For ZnNiSn8 (C222), the aim was to find the biaxial strain in the (100) plane at which the density reaches 7.30 g/cm³, to within 0.01 g/cm³. The calculations were made with PET-MAD-S 1.6 in UPET. Only the settings -0.75, 0, +0.75 and +1.5 % can be run, and no values in between.

I began at 0 %, which gave 7.38 g/cm³. With the result too high, I relied on the fact that stretching a crystal usually lowers its density. That points towards +1.5 %, which gave 7.31 g/cm³. As this is within the tolerance, no further runs were needed. The search took two runs in total.